This search looks for the strain along [010] under uniaxial stress at which the volume per atom of NaCo5O3F5 (Cm) hits 12.228 Å³ to within 0.010 Å³, using SevenNet-0 as implemented in SevenNet 0.13.0. Only -3, -1.5, 0, +1.5 and +3 % are available as settings for a run.

Our first setting is +3 %. It gives 12.286 Å³.

The current result is too high. It helps to recall that stretching a crystal usually gives it more volume. Following that, we moved to +1.5 %, with a result of 12.234 Å³. The result lies within the tolerance, and we stop the search at this point.